Question: at which biaxial strain in the (0001) plane does the in-plane stress of Mg2PCl (R3m) reach 2.0 GPa, within 0.2 GPa? The answer is obtained from PBE calculations in GPAW 26.7.0. Calculations are available only at -2.4, -1.2, +1.2 and +2.4 %.

The first run, at -2.4 %, gives -2.4 GPa.

It is known that more stretching needs more tensile stress. As the value so far is too low, the search continued with +1.2 %. The result was 1.1 GPa.

A straight line through the last two runs reaches the target at about +2.1 %. The nearest available setting is +2.4 %, which gives 2.1 GPa.

This satisfies the tolerance for the target value 2.0 GPa, and the search ends after three runs.